Locating a crystal with a chosen longitudinal speed of sound among crystals of space group P-42m

The question here is which of 16 crystals of space group P-42m has a longitudinal speed of sound of 5.82 km/s to within 0.20 km/s. We calculate the longitudinal speed of sound candidate by candidate with PET-OMat-S, using UPET.

For reference, the table below lists the mean nearest-neighbour distance of each candidate, taken from earlier calculations.

\begin{tabular}{lr}
\hline
candidate & mean nearest-neighbour distance (Å) \\
\hline
Ga2CoTe4 & 2.614 \\
YAl2InN4 & 2.014 \\
SiGe5C2 & 2.172 \\
In4SbAs2P & 2.668 \\
ZnIn2S4 & 2.412 \\
GeSnC6 & 1.774 \\
MgZn2CdSe4 & 2.534 \\
SrLiAl2InP4 & 2.481 \\
Al5Au4Sn3 & 2.681 \\
SrLiAlIn2P4 & 2.536 \\
Cu2AuAsS4 & 2.331 \\
Ga4Sb2AsP & 2.514 \\
Al5In3Au4 & 2.671 \\
Ga2NiTe4 & 2.556 \\
Li2HgI4 & 2.804 \\
YAl2GaN4 & 1.986 \\
\hline
\end{tabular}

Among crystals of space group P-42m, a larger mean nearest-neighbour distance has mostly gone together with a lower longitudinal speed of sound in earlier results. This trend guides which candidate we try next.

1. The search starts with MgZn2CdSe4, which gives 4.09 km/s.
2. The value lies below the target, so we move to SiGe5C2, whose smaller mean nearest-neighbour distance of 2.172 Å should help. It gives 5.91 km/s.

This is within the tolerance of the target value, so this crystal is the one we were looking for, found after two runs.